This protocol describes a search for the share of Si replaced by Ge at which the formation energy of CoAgSi2 (Pmc2_1) equals −0.011 eV/atom within 0.006 eV/atom. All runs use PET-OMat-S in UPET 0.3.1. No settings other than 25, 50, 75 and 100 % can be used for a run.

Run 1 is made at 75 %. Result: −0.029 eV/atom. The value is below the target. A single run does not show the direction, so we try 50 % next and obtain −0.059 eV/atom. The last two runs, joined by a straight line, point to roughly 90 %. At 100 %, the nearest setting available, the result is 0.001 eV/atom. The target of −0.011 eV/atom is enclosed by the results for 75 % and 100 %, two neighbouring settings, but the tolerance is met by neither. The nearer result belongs to 100 % and is 0.001 eV/atom. If one joins the two results by a straight line, it crosses the target at about 90 %.